The aim is to find, among 8 crystals with the Heusler structure that contain cobalt, one with a density of states near the Fermi level of 1.120 states/eV per atom, within 0.020 states/eV per atom. Candidates are calculated one by one with PBE in VASP 6.6.1.

From earlier calculations, the candidates have the following mean nearest-neighbour distances:

```json
[
  {"candidate": "Al2CoCu", "mean nearest-neighbour distance (Å)": 2.53},
  {"candidate": "VCo2Sn", "mean nearest-neighbour distance (Å)": 2.61},
  {"candidate": "VCo2Si", "mean nearest-neighbour distance (Å)": 2.46},
  {"candidate": "CoAg2Sb", "mean nearest-neighbour distance (Å)": 2.86},
  {"candidate": "VCo2Ge", "mean nearest-neighbour distance (Å)": 2.50},
  {"candidate": "AlCo2W", "mean nearest-neighbour distance (Å)": 2.54},
  {"candidate": "CdCo2Hg", "mean nearest-neighbour distance (Å)": 2.73},
  {"candidate": "VCo2Pb", "mean nearest-neighbour distance (Å)": 2.65}
]
```

Among crystals with the Heusler structure that contain cobalt, earlier results link a larger mean nearest-neighbour distance to a higher density of states near the Fermi level in most cases. The search uses this.

First calculated is VCo2Ge: 0.899 states/eV per atom. The value falls short of the target, which points to a larger mean nearest-neighbour distance. VCo2Sn, with 2.61 Å, gives 0.933 states/eV per atom. This is too low, so the next candidate has a larger mean nearest-neighbour distance: VCo2Pb, at 2.65 Å. It gives 1.001 states/eV per atom. A straight line through the last two results puts the target at a mean nearest-neighbour distance of about 2.72 Å. Of the remaining candidates, CdCo2Hg comes nearest, at 2.73 Å, and gives 1.888 states/eV per atom. After four runs, the search stops without a result. The results and the search rule place the wanted mean nearest-neighbour distance between 2.65 Å and 2.73 Å. None of the untried candidates lies in this interval. The nearest value came from VCo2Pb: 1.001 states/eV per atom.